Candidates are drawn from 14 crystals of space group P3m1 that contain sulfur, and for each in turn the band gap is calculated with PBEsol in Quantum ESPRESSO 7.5. The aim is a value of 2.073 eV, within 0.080 eV. The following table gives, for each candidate, the formation energy as found in earlier calculations.

| candidate | formation energy (eV/atom) |
|---|---|
| MgZn2S3 | -1.008 |
| InCuSeS | -0.382 |
| Zn6SeS5 | -0.791 |
| Zn3Hg3Te5S | -0.234 |
| MgZn6HgS8 | -0.799 |
| Zn4SO3 | -1.213 |
| CdSiCS | 0.049 |
| Cd8Te4SeS3 | -0.445 |
| Zn4Hg4Te5S3 | -0.269 |
| Mg3HgTe2SeS | -0.823 |
| Hg6TeSeS4 | -0.148 |
| Mg3CdS4 | -1.222 |
| Pb3TeSeS | -0.480 |
| Mg3Zn2CdS6 | -1.070 |

The choice is guided by earlier results for crystals of space group P3m1 that contain sulfur, in which a higher formation energy is mostly accompanied by a smaller band gap. The first calculation, for Zn3Hg3Te5S, yields 0.000 eV. The result falls short of the target. The next candidate is therefore Zn4SO3, whose formation energy is lower at -1.213 eV/atom, and it yields 0.000 eV. The value lies below the target, so Mg3CdS4, whose formation energy of -1.222 eV/atom is lower, is calculated next, giving 2.068 eV. This crystal meets the target within the tolerance and is the one sought, found after three runs.